Reaching a target mean nearest-neighbour distance in CdSnO2 (P4mm) by varying the pressure

The task is to find the pressure that brings the mean nearest-neighbour distance of CdSnO2 (P4mm) to 2.1768 Å, within 0.0009 Å. Each run is an r2SCAN+rVV10 calculation in VASP. Runs are available only at 0, 1.5, 3 and 4.5 GPa.

First run: at 0 GPa, the result is 2.1848 Å. At this point the value is too high. A known fact helps here: pressure usually brings the atoms closer together. It points the search toward 3 GPa. The value for 3 GPa is 2.1716 Å. Draw a straight line through the last two results. It meets the target near 1.8 GPa. We run the nearest setting, 1.5 GPa, and get 2.1773 Å. The result is close enough to 2.1768 Å. The search is complete after three runs.